The question addressed here is the biaxial strain in the (0001) plane needed for the minimum direct gap of MgI2 (CdI2 type) to reach 3.203 eV within 0.020 eV. It is answered by LDA calculations run in FLEUR MaX-R8.1. Before these calculations, all structures were relaxed with r2SCAN+D3(BJ). Calculations are available only at -1.6, -0.8, 0, +0.8 and +1.6 %.

The initial run is made at -1.6 % and gives 3.546 eV.

A value that is too high at the extreme setting of the range leaves only one direction open. The search continued with -0.8 % and obtained 3.525 eV.

The last step went in the right direction but not far enough, so the next run is made further on, at 0 %. It gives 3.441 eV.

A linear estimate from the last two runs places the target near +2.27 %. The closest setting that can be used is +1.6 %, and it yields 3.208 eV.

With this result inside the tolerance, the search is complete.

For reference, the runs described above are listed below in the sequence in which they were made.

| strain (%) | minimum direct gap (eV) |
|---|---|
| -1.6 | 3.546 |
| -0.8 | 3.525 |
| 0 | 3.441 |
| 1.6 | 3.208 |